Using PBEsol in SIESTA 5.4.2, we searched for the strain along [0001] under uniaxial stress at which the volume per atom of KZnAs (P-6m2) equalled 25.320 Å³ within 0.020 Å³. The available settings were -1.5, -1, -0.5 and 0 %, and no calculations were made between or beyond them.

The first run, at -0.5 %, gave 25.560 Å³.
Given a value that was too high, and given that stretching a crystal usually gives it more volume, the search moved to -1.5 %. The calculation returned 25.330 Å³.
This was within the tolerance of the target, and the search ended after two runs.